At which thickness of a film with (0001) faces the band gap of HfC (P6_3/mmc) reaches 0.45 eV, within 0.03 eV, is determined below by a series of PBE calculations in FLEUR MaX-R8.1. The available runs are restricted to the settings 4.6, 7, 9.3 and 11.6 Å.

A first calculation at 7 Å gives 0.76 eV.

As the value is too high and its dependence on the setting is not yet known, the next run is placed at 9.3 Å. It gives 0.45 eV. With this result the target of 0.45 eV is met within the tolerance, and the search ends.